The task is to find which of 13 crystals that contain zinc reaches a mean nearest-neighbour distance of 2.08 Å ±0.03 Å. Candidates are run one by one with r2SCAN in the unnamed code.

The table gives the mean atomic mass, known beforehand for all candidates.

```
candidate           mean atomic mass (u)
ZnGeN2 (R3m)                        41.5
ZnCuPb2O4 (P4/mmm)                  75.9
NaZn2AlTe4 (I-42m)                  86.4
Zn2BeTe3 (Imm2)                     87.1
Mg2ZnHgO4 (P4mm)                    47.3
ZrTiZn2O6 (C2/m)                    36.6
ZnCr2O4 (I4_1/amd)                  33.3
Ca2ZnWO6 (I4/m)                     42.5
Zn2Al5 (C2/m)                       38.0
Zn5Se2S3 (I-4m2)                    58.1
ZnAu2GeTe2Se2 (P1)                 118.1
BaZn3O4 (Cmmm)                      49.7
ZnCd3SeS3 (Imm2)                    72.2
```

Among crystals that contain zinc, those with a higher mean atomic mass have mostly had a larger mean nearest-neighbour distance in earlier results. That guides which candidate to try.

ZnCr2O4 goes first and gives a mean nearest-neighbour distance of 1.97 Å.

Too low. A higher mean atomic mass should help, so the next candidate is Ca2ZnWO6, with a mean atomic mass of 42.5 u. It gives 2.02 Å.

Linear estimate: the target sits at a mean atomic mass near 53.5 u. Of the remaining candidates, BaZn3O4 (49.7 u) is closest, giving 2.09 Å.

This crystal fits, so the search stops.